Calculations with PBE, carried out in GPAW, are used to find the thickness of a film with (100) faces that brings the electron affinity of MgZnO2 (Pmn2_1) to 3.676 eV, within 0.010 eV. Runs exist for 5, 6.6, 8.3 and 9.9 Å only.

The search begins at 8.3 Å, with a result of 3.621 eV. Since one run cannot show the direction, a second is made at 5 Å after this low value. It returns 3.473 eV.

With the previous step in the wrong direction, the run at 9.9 Å follows and returns 3.681 eV. Here the result is close enough to 3.676 eV to fall within the tolerance, which ends the search.